## Which of the crystals of space group Fm-3m that contain fluorine has the wanted Young's modulus

The Young's modulus of 10 crystals of space group Fm-3m that contain fluorine is not yet known. One with 57 GPa, within 3 GPa, is wanted. They are calculated one at a time with PET-MAD-S 1.6 in UPET. For each candidate, the formation energy is already known from earlier calculations. The values follow.

```
candidate  formation energy (eV/atom)
RbKCd2F6                      −2.7209
K2CaMgF6                      −3.6622
Cs2SnF6                       −3.0141
LuYF6                         −4.3788
CsKMg2F6                      −3.5212
CaSiF6                        −3.7731
SrGeF6                        −3.3178
YScF6                         −4.3464
Cs2SrPbF6                     −3.2105
K2MgZnF6                      −3.2320
```

Earlier results for crystals of space group Fm-3m that contain fluorine show that a higher formation energy mostly goes with a lower Young's modulus. This guides the choice among the candidates.

The search starts with Cs2SrPbF6, whose Young's modulus is 50 GPa. Since this falls short of the target, the search moves to a lower formation energy. CsKMg2F6 has −3.5212 eV/atom and gives 115 GPa. By a straight line through the last two results, the target lies near a formation energy of −3.2440 eV/atom. K2MgZnF6 comes closest among the rest (−3.2320 eV/atom) and gives 115 GPa. The expected range for the formation energy is −3.2320 eV/atom to −3.2105 eV/atom. It follows from the results so far and the rule that guided the search. No untried candidate lies inside it. The closest result was Cs2SrPbF6's, at 50 GPa. The search ends here.